# A target minimum optical phonon frequency among crystals that contain lithium

Among 9 crystals that contain lithium, the aim is one with a minimum optical phonon frequency of 221.23 cm⁻¹, give or take 5.00 cm⁻¹. The minimum optical phonon frequency is calculated with r2SCAN in GPAW 26.7.0 for one candidate after another. The table below lists the volume per atom of each candidate, taken from earlier calculations.

```
candidate,structure,volume per atom (Å³)
Li3Bi,Fm-3m,19.0
Li2CrSe2,P-4m2,21.3
LiI,wurtzite,33.3
Li3Ge,Fm-3m,15.1
Li2CdIr,F-43m,15.3
NaLi2Sb,Heusler,19.8
Li3Ag,Fm-3m,16.9
Li2GaIr,F-43m,13.2
LiAl2Ni,Heusler,12.5
```

A useful pattern holds for crystals that contain lithium in earlier results: a larger volume per atom mostly comes with a lower minimum optical phonon frequency.

1. Starting with Li2GaIr, the calculation gives 168.85 cm⁻¹.
2. To bring the value up, a crystal with a smaller volume per atom is chosen: LiAl2Ni, at 12.5 Å³. It gives 225.29 cm⁻¹.

That matches the target of 221.23 cm⁻¹, so this crystal is the one sought.